Lattice parameter c of Ba4Zr3TiO12 (P4/mmm) as a function of pressure

We seek the pressure at which Ba4Zr3TiO12 (P4/mmm) has a lattice parameter c of 16.3123 Å, to within 0.0100 Å. The lattice parameter c is calculated with rigid-ion Morse using LAMMPS. Consider only 0, 2, 4, 6 and 8 GPa, since runs at any other setting are not possible here.

At 0 GPa, the calculation yields 16.4258 Å.

The value so far is too high. Since pressure usually shortens the lattice parameters, the next setting is 4 GPa. It gives 16.3092 Å.

The result is within the tolerance of the target value, so no further run is needed. The search took two runs.